# Tuning the mean nearest-neighbour distance of In5SbAs2P2 (Imm2) by biaxial strain in the (001) plane

Question: at which biaxial strain in the (001) plane does the mean nearest-neighbour distance of In5SbAs2P2 (Imm2) reach 2.6077 Å, within 0.0010 Å? Calculations with GFN1-xTB in tblite are used to answer it. Runs are available only at -3, -1.5, 0, +1.5 and +3 %.

Run 1 was made at 0 % and gave 2.6145 Å. The value so far is too high. Since stretching a crystal usually moves its atoms apart, the next run moves to -1.5 %, which gives 2.6074 Å. Result within tolerance: -1.5 %, giving 2.6074 Å. Runs made: two runs.